Finding a target transverse speed of sound among crystals that contain selenium

Question: which of 14 crystals that contain selenium has a transverse speed of sound of 2.46 km/s, within 0.04 km/s? Transverse speed of sound was calculated one candidate at a time with LDA in SIESTA. Known volumes per atom from earlier calculations, per candidate:

```
candidate     structure  volume per atom (Å³)
CdHgSeS           I-4m2                  26.4
GeSe          NiAs type                  22.1
MgSnSeC             R3m                  21.5
TiSe2              Pa-3                  20.2
Sn2TeSe            R-3m                  28.4
AlCd2AgSe4        I-42m                  25.6
Pb2TeSe            R-3m                  30.5
YSe         zinc blende                  30.8
Mg2SeS               Cm                  24.1
Pb3Te2Se          P-3m1                  31.3
Al2CuAsSe2        I-4m2                  21.5
Cd3Te2Se           Imm2                  31.2
Cd2SeS            P-4m2                  25.7
Zn2TeSe             R3m                  25.0
```

For crystals that contain selenium, previous results show a trend: larger volume per atom, mostly lower transverse speed of sound. The choice of candidates follows it.

The first run, for Pb2TeSe, gives 1.89 km/s.

Since the value is too low, a smaller volume per atom is needed. AlCd2AgSe4, with 25.6 Å³, gives 1.69 km/s.

AlCd2AgSe4 breaks the expected trend, which shows that volume per atom does not account for everything. Since the value is too low, a smaller volume per atom is needed. MgSnSeC, with 21.5 Å³, gives 1.71 km/s.

The result is too low. TiSe2, whose volume per atom is 20.2 Å³ and so smaller, gives 2.46 km/s.

That is close enough to 2.46 km/s to be within the tolerance, so this crystal is the one sought.